Adjusting biaxial strain in the (0001) plane to reach a chosen volume per atom for BiOF (R-3m)

Runs with PBEsol in VASP are used to pin down the biaxial strain in the (0001) plane at which the volume per atom of BiOF (R-3m) equals 15.084 Å³, to within 0.020 Å³. For reference, the available settings are -3.6, -2.4, -1.2 and 0 %, and no others.

First run at -3.6 %: 14.791 Å³. -1.2 % was chosen next because stretching a crystal usually gives it more volume and the last value was too low. It comes out at 15.097 Å³. Inside the tolerance, so no further runs are needed. Two runs in all. If one interpolates between the runs, the setting for exactly 15.084 Å³ comes out near -1.30 %.